# Finding the pressure that gives Sb (R-3m) a set elastic constant C33

Task: find the pressure at which the elastic constant C33 of Sb (R-3m) reaches 60 GPa within 1 GPa, using PBEsol calculations in VASP 6.6.1. Only the settings 0, 0.5, 1 and 2 GPa are available for runs.

First, at 0 GPa, the result is 52 GPa.

Since the first run, at an end setting, already gave a value that is too low, only one side is left. Next: 1 GPa, giving 60 GPa.

The result is close enough to 60 GPa, so the search is complete after two runs.